Sought: one of 12 crystals that contain aluminium with a formation energy of -0.176 eV/atom, within 0.030 eV/atom. Candidates are calculated one at a time with PET-OMat-S in UPET 0.3.1. For each candidate, the mean nearest-neighbour distance from earlier calculations is:

| candidate | structure | mean nearest-neighbour distance (Å) |
|---|---|---|
| AlInAsP | Pm | 2.47 |
| Y3Sc2AlN6 | P3m1 | 2.31 |
| LiAlSi | half-Heusler | 2.57 |
| Al5Sb4P | R3m | 2.60 |
| AlCu3 | I4/mmm | 2.57 |
| Al4CoNiPt2 | Amm2 | 2.53 |
| GaAlSb2 | R3m | 2.69 |
| Al3RhRu2 | Cmmm | 2.59 |
| AlCo2Rh | Immm | 2.50 |
| TaNb2Al7Ni2 | Cm | 2.66 |
| Nb3AlNiMo3 | Pmm2 | 2.58 |
| AlGa2In3P6 | P3m1 | 2.44 |

Within crystals that contain aluminium, earlier results show mean nearest-neighbour distance and formation energy mostly rising together, a larger mean nearest-neighbour distance with a higher formation energy. This guides the search.

First candidate: Nb3AlNiMo3. Its formation energy comes out as -0.107 eV/atom. Too high. Next is a crystal with a smaller mean nearest-neighbour distance: AlCu3, at 2.57 Å. It gives -0.188 eV/atom. This meets the target within the tolerance, so the search ends here with this crystal.